For Ni4AgAuSn2 (P4/mmm), the biaxial strain in the (001) plane giving a volume per atom of 14.852 Å³ (within 0.002 Å³) is determined by PBE calculations in VASP. Runs can be made at -1.5, -0.75, 0, +0.75 and +1.5 % and at no other settings.

The first run, at 0 %, gives 14.875 Å³. As the value is too high and stretching a crystal usually gives it more volume, the next run uses −0.75 %. The result is 14.855 Å³. The change went the right way but fell short, so the next run is at −1.5 %, giving 14.847 Å³. None of the available settings meets the target. The results for −1.5 % and −0.75 %, which are neighbours, enclose 14.852 Å³ but both lie outside the tolerance. Of the two, −0.75 % is closer, with 14.855 Å³. Linear interpolation gives an estimate of about −1.03 %.